Using PET-OMat-S in UPET 0.3.1, we seek the biaxial strain in the (11-20) plane for which the volume per atom of NiPdSi (P-62m) comes to 12.83 Å³, allowing a tolerance of 0.02 Å³. Only the settings -1, 0, +1 and +2 % were available for the calculations, and any answer must be drawn from them.

A first calculation at 0 % gives 12.73 Å³. The value so far was too low. Because stretching a crystal usually gives it more volume, the next run used +2 %, which gave 12.95 Å³. The straight line through the two latest points crosses the target at about +0.9 %, and the nearest available setting, +1 %, yields 12.84 Å³. That is close enough to the target of 12.83 Å³, and the search is complete after three runs.